This record follows a search for the biaxial strain in the (11-20) plane that brings the mean nearest-neighbour distance of MgZnCdO3 (P-3m1) to 2.1520 Å, within 0.0040 Å. All runs used PBEsol in VASP. Results can be looked up for the settings -2, -1, 0, +1 and +2 %, but not for any intermediate setting.

Starting at 0 %, we obtain 2.1661 Å.

At this point the result is too high. It is known that stretching a crystal usually moves its atoms apart. The search therefore continues with −1 %, and the value becomes 2.1439 Å. For the settings available, 2.1520 Å cannot be hit. It lies between the results of the neighbouring settings −1 % and 0 %, and neither is within the tolerance. The nearest result is 2.1439 Å, from −1 %. Drawing a straight line between the two gives about −0.6 % for the target.